Question: at which biaxial strain in the (001) plane does the density of Y2CuAuSb4 (P-4m2) come to 7.99 g/cm³, within 0.01 g/cm³? I answer it with PET-MAD-S 1.6 calculations in UPET. Only 0, +1, +2 and +3 % can be computed, so I stay with those.

The first run, at +2 %, gives 8.05 g/cm³. I need to correct a value that is too high. Given that stretching a crystal usually lowers its density, the setting to try is +3 %. It yields 7.99 g/cm³. This is close enough to 7.99 g/cm³. The search ends after two runs.